### Finding the pressure that gives CdCu2SiSe2S2 (Fmm2) a chosen volume per atom

We want to find the pressure at which CdCu2SiSe2S2 (Fmm2) has a volume per atom of 20.06 Å³, within 0.02 Å³. To find it, we use calculations with PBEsol, carried out in GPAW 26.7.0. Calculations are available only at the following settings: 0, 0.5, 1 and 2 GPa.

At 2 GPa, the first calculation gives 19.83 Å³. The value so far is too low. Since pressure lowers the volume per atom, the next setting should lie on the side this indicates, so we try 1 GPa. It gives 20.07 Å³. This is within the tolerance of the target, so the search ends here.